### Screening crystals that contain tellurium by density of states near the Fermi level

Which of 13 crystals that contain tellurium has a density of states near the Fermi level of 0.371 states/eV per atom, within 0.010 states/eV per atom? To find out, I calculated the density of states near the Fermi level of the candidates one at a time with LDA (VWN) in FLEUR. Before these calculations, the structures were relaxed with r2SCAN. For all candidates the mean atomic mass was already available, as follows:

```
candidate   structure  mean atomic mass (u)
BeTe        NiAs type                  68.3
Cd3TeSeS         P3m1                  96.0
HgCdTe2        P4/mmm                 142.1
MgCd2TeO6       Fm-3m                  47.3
Ga2TeS           R-3m                  74.8
Cd3SnTe4       P4/mmm                 120.8
GaIn2Te2Se       Immm                 105.6
BeTe        rock salt                  68.3
Zr2TeC       P6_3/mmc                  80.5
AlAuTe2         P-3m1                 119.8
CdTe        rock salt                 120.0
GeSb2Te4         R-3m                 118.1
In2TeS           R-3m                  97.3
```

For crystals that contain tellurium, earlier results indicate that the density of states near the Fermi level is mostly higher where the mean atomic mass is higher. The choice of candidates followed this.

The first calculation, for GeSb2Te4, gave 0.315 states/eV per atom.

The result being too low, the next candidate was CdTe, which has a higher mean atomic mass (120.0 u). It gave 0.473 states/eV per atom.

To bring the value down, the next crystal needed a lower mean atomic mass. I took AlAuTe2, with 119.8 u, and the result was 0.375 states/eV per atom.

This is the crystal sought. The search took three runs in total.